Looking among films that contain aluminium for one with a given ionisation energy

To find a crystal among 10 films that contain aluminium with an ionisation energy of 6.3 eV (within 0.1 eV), I calculated candidates one at a time using LDA in VASP. The table below lists the mean nearest-neighbour distance of each candidate, as known from earlier calculations.

| candidate | crystal structure | film | mean nearest-neighbour distance (Å) |
|---|---|---|---|
| AlAs(110) | zinc blende | 10.1 Å | 2.43 |
| AlInSbN(11-20) | R3m | 3.8 Å | 2.06 |
| Al5AsP4(11-20) | R3m | 7.8 Å | 2.33 |
| AlGaO3(001) | C2/m | 22.0 Å | 1.83 |
| AlGa3O6(100) | – | 12 Å, Al at the surface | 1.84 |
| ScZnAlO4(11-20) | R3m | 4.8 Å | 1.85 |
| Al2InAs3(100) | I-4m2 | 6.1 Å | 2.48 |
| AlGa4P5(11-20) | R3m | 7.6 Å | 2.31 |
| Al2GaInO6(10-10) | P-3m1 | 8.2 Å | 1.87 |
| GaAl3As4(010) | Cm | 4.0 Å | 2.38 |

To pick the next candidate, it helps that earlier results for films that contain aluminium show the ionisation energy mostly falling as the mean nearest-neighbour distance rises: a larger mean nearest-neighbour distance tends to mean a lower ionisation energy.

1. The first candidate is AlGa4P5(11-20), and its ionisation energy comes out as 5.6 eV.
2. That is too low, so a crystal with a smaller mean nearest-neighbour distance comes next: AlInSbN(11-20), whose mean nearest-neighbour distance is 2.06 Å. It gives 5.4 eV.
3. That moved away from the target for AlInSbN(11-20), so the rule based on mean nearest-neighbour distance clearly has limits. To bring the value up, AlGaO3(001) is next, as its mean nearest-neighbour distance is smaller (1.83 Å). The result is 7.1 eV.
4. Drawing a straight line through the last two points, the target sits near a mean nearest-neighbour distance of 1.94 Å. The closest remaining candidate is Al2GaInO6(10-10) at 1.87 Å, which gives 6.3 eV.

It falls within the tolerance, so the crystal has been found.